A target mean nearest-neighbour distance among crystals that contain magnesium

We screen 8 crystals that contain magnesium for a mean nearest-neighbour distance of 2.48 Å, with a tolerance of 0.02 Å. Each calculation uses PBE+D3(BJ) in VASP and treats a single candidate. The mean atomic mass is already known for every candidate, as listed below.

```
candidate             structure  mean atomic mass (u)
MgSnN2                     P3m1                    43
MgHgS2                     P3m1                    72
MgCl2                     P-4m2                    32
MgGeN2                     P3m1                    31
CsMgF3         cubic perovskite                    43
MgSiN2                     P3m1                    20
Mg3Te2Se                   P3m1                    68
Mg3Zn2CdSe3S3              P31m                    54
```

In earlier results for crystals that contain magnesium, a higher mean atomic mass usually accompanies a larger mean nearest-neighbour distance. Candidates are chosen with this in mind.

We compute MgSnN2 first and obtain 2.05 Å. Since the value is below the target, we try MgHgS2, with a higher mean atomic mass of 72 u. This gives 2.47 Å. This crystal is therefore the one sought, and the search ends.